The task: find, among 14 crystals with the rock-salt structure, a crystal whose maximum zone-centre phonon frequency without LO shift is 304.20 cm⁻¹, within 10.00 cm⁻¹. Each candidate gets its own r2SCAN calculation in the unnamed plane-wave code.

Earlier calculations give the bulk modulus of each candidate:

```
candidate,bulk modulus (GPa)
RbF,30.2
PbS,57.3
KCl,19.2
VN,338.4
GaN,243.9
BaS,44.6
MgS,79.9
PbSe,51.5
InSe,57.8
LaSe,73.0
SnSb,57.7
TaGe,163.6
SiSn,74.2
PbTe,42.1
```

The choice follows a trend seen in earlier results for crystals with the rock-salt structure. Those with a higher bulk modulus mostly have a higher maximum zone-centre phonon frequency without LO shift.

1. Our first choice, PbTe, yields 19.56 cm⁻¹.
2. That is too low, so we turn to a crystal with a higher bulk modulus: VN, with 338.4 GPa. It gives 383.80 cm⁻¹.
3. Linear estimate: a bulk modulus of about 273.6 GPa. Among the remaining crystals, GaN (243.9 GPa) comes nearest, and its result is 251.91 cm⁻¹.

With a target of 304.20 cm⁻¹, the results and the search rule bound the bulk modulus below by 243.9 GPa and above by 338.4 GPa. No untried candidate lies within these bounds, so the search stops after three runs without a result. The closest result is that of GaN, 251.91 cm⁻¹.